Target: a lattice parameter b of 9.22 Å ± 0.02 Å for ZrSnSe4 (Cmmm). The setting varied is pressure, and each run is a rev-vdW-DF2 calculation in CP2K. The available settings are limited to 0, 1.5, 3, 4.5 and 6 GPa.

Run 1 is at 4.5 GPa and gives 8.97 Å. The value so far is too low. Since pressure usually shortens the lattice parameters, the next run used 3 GPa, which gave 9.04 Å. A straight line through the last two runs reaches the target at about -0.9 GPa. The nearest available setting is 0 GPa, which gives 9.22 Å. This is within the tolerance of the target, so the search ends here.